Selecting from crystals that contain titanium by transverse speed of sound

Task: find which of 15 crystals that contain titanium had a transverse speed of sound of 4.4 km/s, within 0.1 km/s. The transverse speed of sound was calculated with PET-OMat-S in UPET, one candidate at a time.

The table gives the known mean atomic mass of every candidate.

| candidate | mean atomic mass (u) |
|---|---|
| TiNb2CN2 (P-3m1) | 45.6 |
| HfTiSi (P-62m) | 84.8 |
| TiTaAlRu (P4mm) | 89.2 |
| TiTaNb2Co4 (Amm2) | 81.3 |
| HfTiGa4 (Pmmm) | 84.2 |
| Zr6TiN7 (R-3m) | 49.5 |
| Ti3Ta3Al2 (R32) | 92.6 |
| TiSnO4 (P-42_1m) | 38.4 |
| TiTa3Co8 (P3m1) | 88.5 |
| TiNbW2Si4 (Pmm2) | 77.6 |
| HfTiN2 (C2/m) | 63.6 |
| TiBiO3 (cubic perovskite) | 61.0 |
| TiWC (Pna2_1) | 81.2 |
| ZrTi2CN2 (P3m1) | 37.8 |
| TiCo2W (P4/mmm) | 87.4 |

Among crystals that contain titanium, a higher mean atomic mass had mostly gone with a lower transverse speed of sound in earlier results. The search was steered by this. Run 1 was on Ti3Ta3Al2. The transverse speed of sound came to 2.2 km/s. Below target, so the search went to Zr6TiN7, whose mean atomic mass of 49.5 u is lower. Result: 4.4 km/s. Its result lay within the tolerance, so this was the crystal looked for. The search ended after two runs.